Below, the biaxial strain in the (001) plane is varied for BaEuHfTiO6 (F-43m) until its mean nearest-neighbour distance lies within 0.0020 Å of 2.1512 Å. The calculations were done in the chgnet package with CHGNet 0.3.0+D3(BJ). Calculations are available only at the following settings: -3, -2, -1 and 0 %.

We start at 0 %, which gives 2.1655 Å. The value so far is too high. Since stretching a crystal usually moves its atoms apart, the next run moves to -1 %, which gives 2.1506 Å. That is close enough to the target of 2.1512 Å, and the search ends after two runs.